### Screening sheets that contain chlorine for a given electron affinity

Using Quantum ESPRESSO 7.5 with rev-vdW-DF2, we calculate the electron affinity of 12 sheets that contain chlorine one by one until one comes to 2.70 eV, within 0.10 eV.

Earlier calculations give the band gap of each candidate:

| candidate | form | band gap (eV) |
|---|---|---|
| Ge2NCl | 2 layers | 1.0 |
| ZrNCl | 2 layers | 1.8 |
| CdCl2 | turned 180°, Cl over Cd | 3.6 |
| CdSnCl4 | 2 layers | 2.9 |
| AgPb4ClO4 | single layer | 2.7 |
| CoIrCl6 | single layer | 1.1 |
| MgCl2 | 4 layers | 5.5 |
| WCl2O2 | 2 layers | 2.0 |
| ZnCl2 | 3 layers | 4.1 |
| Cd3Br4Cl2 | single layer | 3.3 |
| PbCl2 | single layer | 3.0 |
| CaCl2 | 3 layers | 5.3 |

For sheets that contain chlorine, earlier results link a larger band gap to a smaller electron affinity in most cases. Candidates are picked with this in mind.

Starting with AgPb4ClO4, we obtain 2.97 eV.

Too high. The next choice is CdSnCl4, whose band gap of 2.9 eV is larger, and its result is 4.06 eV.

CdSnCl4 did not follow the expected trend: its result lies further from the target. Other factors besides the band gap matter, and the search continues. Since the value is above the target, we turn to CaCl2, with a larger band gap of 5.3 eV. It returns 2.76 eV.

With this, the crystal that was looked for is found.